The question here is at which share of Te replaced by Se the density of Te (P3_221) reaches 5.5 g/cm³, within 0.1 g/cm³. I answered it with PBEsol calculations in VASP. We were limited to runs at 0, 16.7, 66.7, 83.3 and 100 %.

I started at 16.7 %. This gives 6.5 g/cm³. This value is too high. One run does not show which way to go. So a second run is made at 83.3 %. It gives 5.7 g/cm³. I drew a straight line through the last two results. It meets the target at about 100 %. The nearest setting is 100 %, which gives 5.5 g/cm³. This value is close enough to 5.5 g/cm³. No further runs are needed.